The effective electron mass of LaYO3 (P-3m1) as a function of biaxial strain in the (0001) plane: locating a target value

The aim here is to find the biaxial strain in the (0001) plane at which the effective electron mass of LaYO3 (P-3m1) comes to 1.131 mₑ, within 0.005 mₑ. Each step is a PBEsol calculation run in VASP. Calculations are available only at -3, 0, +1.5 and +3 %, so the answer has to be one of these settings.

We begin at 0 % and obtain 1.039 mₑ. The value is below the target. With only one point we cannot tell the direction, so we try +1.5 % as well, which gives 1.033 mₑ. The step was in the wrong direction. Turning back, we try −3 %, which gives 1.129 mₑ. This lies within the tolerance, so 1.131 mₑ counts as reached after three runs in total.